To find the strain along [010] under uniaxial stress that gives YSc2AlN4 (P2/m) a density of 4.78 g/cm³ (within 0.01 g/cm³), we ran a series of PET-OMAD-S calculations in UPET 0.3.1. For this question, the choice is limited to -4.5, -3, -1.5 and 0 %, since those are the only settings at which runs are possible.

At -3 %, the result is 4.86 g/cm³.

The current value is too high, and stretching a crystal usually lowers its density. This points to -1.5 % as the next setting. The run gives 4.82 g/cm³.

Drawing a straight line through the last two results, the target falls at about 0.0 %. The nearest setting we can use is 0 %. It gives 4.78 g/cm³.

This falls inside the tolerance, so no further runs are needed. In total the search took three runs.

The table below lists all runs described above, in the order in which they were made.

| strain (%) | density (g/cm³) |
|---|---|
| -3 | 4.86 |
| -1.5 | 4.82 |
| 0 | 4.78 |